The question was at which share of Rb replaced by Ag the bulk modulus of RbBr (rock salt) would reach 36.65 GPa, within 2.00 GPa. Calculations with PBEsol in Quantum ESPRESSO were used to answer it. Calculations could be performed at 0, 25, 50, 75 and 100 %, and at these settings alone.

The search began at 50 %, where the value came out at 24.72 GPa. As the result lay below the target and the direction was not yet known, a second run was made at 0 %. This gave 13.93 GPa.

The value had moved away from the target, so the next run went the other way, to 75 %, and gave 35.49 GPa. With this value inside the tolerance, the search was complete after three runs.